Which of 11 crystals of two elements has a bulk modulus of 115 GPa, within 7 GPa? Calculations with MACE-MPA-0 in MACE are run for one candidate at a time.

The starting point is the volume per atom of each candidate, taken from earlier calculations. The table lists them.

```
candidate    structure  volume per atom (Å³)
MgRu2      cubic Laves                16.046
V3C2              Pnma                 9.749
MnRu3             Pmmm                13.597
GdPt3       Cu3Au type                18.016
TaPd3           I4/mmm                15.536
TiRh3       Cu3Au type                14.409
Co3Pd            P-6m2                12.198
Zr3C            P6_322                18.838
MnCo7             Pmm2                10.915
Si7C             P-43m                17.331
InSe         rock salt                26.477
```

In crystals of two elements, the bulk modulus and the volume per atom have mostly varied in opposite directions in earlier results. The search relies on this tendency when choosing candidates.

1. The first candidate is V3C2. Its bulk modulus comes out as 320 GPa.
2. The value exceeds the target, so the search moves to a larger volume per atom. The next candidate, Zr3C, has 18.838 Å³. It yields 112 GPa.

This is the crystal that was looked for. No further candidate needs to be examined.